# Finding the biaxial strain in the (0001) plane that gives Zr2Hf2CN3 (R-3m) a chosen volume per atom

We want to find the biaxial strain in the (0001) plane at which Zr2Hf2CN3 (R-3m) has a volume per atom of 12.06 Å³, give or take 0.05 Å³. To do so, we run calculations with PBE in VASP. It helps to keep in mind that the calculations cover just -1.5, 0, +1.5 and +3 %, and nothing beyond these settings.

The first run, at 0 %, gives 12.16 Å³. It is known that stretching a crystal usually gives it more volume. Because the result obtained so far is too high, the next run uses -1.5 %, and it yields 11.92 Å³. Two adjacent settings, -1.5 % and 0 %, produce results on opposite sides of 12.06 Å³, but both are too far from it to count. The search therefore finds no suitable setting. The closest result belongs to 0 %, at 12.16 Å³, and linear interpolation between the two puts the target near -0.6 %.